# Strain along [110] under uniaxial stress and the density of GaSb (zinc blende)

For GaSb (zinc blende), which strain along [110] under uniaxial stress gives a density of 5.525 g/cm³, within 0.004 g/cm³? Each run is a PET-MAD-S 1.6 calculation in UPET 0.3.1. Only the following settings are available: -1.5, -0.75, 0, +0.75 and +1.5 %.

At 0 %, the first run gives 5.500 g/cm³. Because stretching a crystal usually lowers its density and the current value is too low, the next setting to try is −0.75 %. This yields 5.523 g/cm³. That meets the tolerance, and the search stops after two runs.